The volume per atom of Si5Ge3 (P-43m) as a function of strain along [110] under uniaxial stress, and where it meets the target

The question is at which strain along [110] under uniaxial stress the volume per atom of Si5Ge3 (P-43m) reaches 20.784 Å³, to within 0.010 Å³. We answer it by calculation with Tersoff in LAMMPS. It is worth stating the constraint explicitly: the only settings available for runs are -2.25, -1.5, -0.75 and 0 %.

Starting at 0 %, we find 20.954 Å³. The value so far is too high. Since stretching a crystal usually gives it more volume, the next setting should lie on the side this indicates, and so we take −0.75 %, which gives 20.869 Å³. A straight line through the last two runs reaches the target at about −1.50 %. The nearest available setting is −1.5 %, and it gives 20.787 Å³. That meets the tolerance, and we can stop after three runs.

Set out in sequence, the runs just described are as follows.

| strain (%) | volume per atom (Å³) |
|---|---|
| 0 | 20.954 |
| −0.75 | 20.869 |
| −1.5 | 20.787 |